Among 12 crystals of three elements, we look for an elastic constant C33 of 312 GPa within 6 GPa. Candidates are run one after another with MEAM in LAMMPS.

Known values of the volume per atom, taken from earlier calculations, are given for all candidates in the table.

```json
[
  {"candidate": "FeCo2Ni", "structure": "P3m1", "volume per atom (Å³)": 11.2},
  {"candidate": "FeCoNi6", "structure": "R-3m", "volume per atom (Å³)": 11.1},
  {"candidate": "Fe2CoNi2", "structure": "R-3m", "volume per atom (Å³)": 11.3},
  {"candidate": "MnFeCo6", "structure": "P4/mmm", "volume per atom (Å³)": 11.2},
  {"candidate": "FeCoNi", "structure": "I4mm", "volume per atom (Å³)": 11.3},
  {"candidate": "MnFeNi2", "structure": "I-4m2", "volume per atom (Å³)": 11.6},
  {"candidate": "MnCo4Ni3", "structure": "P-4m2", "volume per atom (Å³)": 11.1},
  {"candidate": "Fe9Co5Ni2", "structure": "P4/mmm", "volume per atom (Å³)": 11.6},
  {"candidate": "MnCoNi2", "structure": "R3m", "volume per atom (Å³)": 11.3},
  {"candidate": "Fe3CoNi2", "structure": "P4/mmm", "volume per atom (Å³)": 11.5},
  {"candidate": "MnCoNi6", "structure": "R-3m", "volume per atom (Å³)": 11.2},
  {"candidate": "Mn3Fe2Ni5", "structure": "P4/mmm", "volume per atom (Å³)": 11.7}
]
```

Earlier results for crystals of three elements show that those with a larger volume per atom mostly have a lower elastic constant C33. This guides the choice of candidates.

A first run on FeCoNi6 yields 371 GPa.

The value lies above the target. Next is Fe2CoNi2, whose volume per atom of 11.3 Å³ is larger, and it gives 314 GPa.

With this result, the crystal that was looked for is found after two runs.